This section searches 10 crystals of space group Cmmm for one with an effective electron mass of 0.54 mₑ, within 0.01 mₑ, calculating one candidate at a time with PBEsol in Quantum ESPRESSO. The table below lists the band gap of each candidate, taken from earlier calculations.

| candidate | band gap (eV) |
|---|---|
| Mg3CdF8 | 4.79 |
| KAl2TlF8 | 4.98 |
| TlBiI4 | 0.77 |
| ZrGe2SnO8 | 1.80 |
| InTl2I3 | 0.83 |
| KAl2TlH8 | 1.27 |
| TiSnS2O2 | 0.30 |
| KAl2TlCl8 | 3.71 |
| ScPO4 | 1.22 |
| HfSnO4 | 2.31 |

Earlier results for crystals of space group Cmmm show that those with a larger band gap mostly also have a larger effective electron mass. This guides the choice of candidates.

A first calculation, for KAl2TlH8, yields an effective electron mass of 0.32 mₑ. For KAl2TlCl8, chosen for its larger band gap of 3.71 eV after a result that was too low, the calculation gives 0.62 mₑ. Too high. Moving to a smaller band gap, the next choice is HfSnO4 (2.31 eV), which yields 0.33 mₑ. After three runs, the search ends without a match. The results and the guiding rule place the band gap of the wanted crystal between 2.31 eV and 3.71 eV, but no candidate not yet tried lies in that interval. Closest result: KAl2TlCl8, with 0.62 mₑ.